A wanted maximum zone-centre phonon frequency without LO shift among crystals that contain zinc

Among 15 crystals that contain zinc, which one comes to a maximum zone-centre phonon frequency without LO shift of 180.3 cm⁻¹, within 10.0 cm⁻¹? To find out, r2SCAN calculations are run in the unnamed plane-wave code, one crystal at a time. For every candidate the mean atomic mass is known in advance. It is given in the table below.

| candidate | structure | mean atomic mass (u) |
|---|---|---|
| ZnAl | R-3m | 46.18 |
| Zn3BeSeS3 | R3m | 47.54 |
| ZnSiAs2 | I-42d | 60.83 |
| Zn2HgTe3 | I2_12_12_1 | 119.02 |
| Zn2AlInO5 | P6_3/mmc | 39.17 |
| Mg5ZnSe6 | P4/mmm | 55.06 |
| ZnAu2SiSe2S2 | C2 | 88.68 |
| Zn2CdTe2S | Cm | 88.40 |
| Li2ZnGeTe2Se2 | P1 | 70.63 |
| Zn5Te2Se3 | R3m | 81.90 |
| Zn2HgSe3 | I2_12_12_1 | 94.71 |
| ZnCdSe2 | R3m | 83.93 |
| Zn3CdSeS3 | R3m | 60.46 |
| LaZn2 | P6/mmm | 89.89 |
| CaZnGeSe3 | P-6 | 69.17 |

In previous results for crystals that contain zinc, the maximum zone-centre phonon frequency without LO shift is mostly lower when the mean atomic mass is higher. That trend guides which candidate to try. The search begins with ZnAu2SiSe2S2, whose maximum zone-centre phonon frequency without LO shift is 455.8 cm⁻¹. Too high, so a higher mean atomic mass is wanted next. Zn2HgTe3, with 119.02 u, gives 183.7 cm⁻¹. Since this lies within the tolerance, the search ends with this crystal.